Calculations with PBE+D3(BJ) in VASP 6.6.1 are used to find the number of layers at which the effective electron mass of CdH2O2 (P-3m1) matches 0.31 mₑ, with a tolerance of 0.01 mₑ. Runs were possible at 1, 2, 3 and 4 layers only, and the discussion below is confined to these settings.

The search begins at 4 layers, where the result is 0.29 mₑ. The value obtained at the extreme setting used first is too low. This leaves only the settings on one side to be examined, beginning with 2 layers, for which the calculation gives 0.34 mₑ. The results at 2 layers and 4 layers lie on either side of the target. Accordingly, 3 layers is calculated next, giving 0.31 mₑ. This lies within the tolerance, and the search therefore ends after three runs.